The question was which of 14 films with (010) faces came to an electron affinity of 4.70 eV, within 0.10 eV. Candidates were calculated one after the other with r2SCAN in VASP. The crystal structures had been relaxed with PBEsol before these calculations.

Known from previous calculations, the band gap of the candidates was as follows.

| candidate | crystal structure | film | band gap (eV) |
|---|---|---|---|
| Pb3TeSe2(010) | P2_1/m | 6.6 Å | 0.651 |
| AlInB2Sb4(010) | Cm | 10.1 Å | 0.230 |
| AlHO2(010) | Pnma | 7.1 Å | 4.601 |
| Li4BrCl3(010) | C2/m | 3.6 Å | 5.771 |
| Cd5Te4Se(010) | R3m | 4.5 Å | 2.362 |
| SnPb2TeSe2(010) | Immm | 13.1 Å | 0.526 |
| Cd3HgGe4N8(010) | – | 14 Å, Hg at the surface | 1.298 |
| Si2Ge3C(010) | Cm | 3.6 Å | 0.902 |
| KClO3(010) | – | 8 Å, O at the surface | 5.577 |
| Zn2CdHgS4(010) | Cm | 3.9 Å | 2.784 |
| CdHg2Te3(010) | Imm2 | 13.8 Å | 0.895 |
| BaSnS2(010) | P2_1/c | 6.0 Å | 2.310 |
| Sb4Te3Se3(010) | C2/m | 4.1 Å | 1.607 |
| Al2GaInSb4(010) | Cm | 6.6 Å | 0.177 |

Previous results for films with (010) faces had shown that the electron affinity was mostly smaller where the band gap was larger. This was used to pick candidates.

The first crystal calculated was SnPb2TeSe2(010), with a result of 3.50 eV. Result too low. Moved to a smaller band gap with Al2GaInSb4(010) (0.177 eV): 4.76 eV. That matched the target of 4.70 eV within the tolerance, and the search among crystals stopped here.